For Ge3N4 (P6_3/m), the aim is a band gap of 2.122 eV, within 0.005 eV, and the quantity to be varied is the strain along [1-100] under uniaxial stress. The calculations were carried out at the optB88-vdW level in SIESTA 5.4.2. The crystal structures had previously been relaxed with PBEsol. Calculations are, however, available only at 0, +0.5, +1 and +1.5 %, so the answer must be drawn from these settings alone.

We begin at 0 %, which gives 2.156 eV. At the extreme setting tried first, the value came out too high. This leaves only the settings on one side of it, and of these +1 % is the next to be tried, yielding 2.092 eV. Taking the last two results to lie on a straight line gives an estimate of about +0.53 %, and the run is made at the nearest available setting, +0.5 %. It gives 2.125 eV. With 2.125 eV at +0.5 %, the target of 2.122 eV is met, after three runs.